# Determination of the share of S replaced by Se that gives InS (R-3m) a prescribed density

The density of InS (R-3m) depends on the share of S replaced by Se. The setting at which it reaches 5.04 g/cm³, within 0.04 g/cm³, is located here by calculations with rev-vdW-DF2 in VASP. Only the settings 0, 12.5, 62.5, 87.5 and 100 % are accessible to calculation.

Starting at 100 %, one obtains 5.35 g/cm³. The search began at a setting at the edge of the range, where the value proved too high. This leaves settings on a single side, of which 87.5 % comes next. Its result is 5.25 g/cm³. According to a straight line through the last two points, the target lies at about 61 %. Of the available settings, 62.5 % is nearest. It yields 5.06 g/cm³. It agrees with the target of 5.04 g/cm³ within the tolerance, which concludes the search.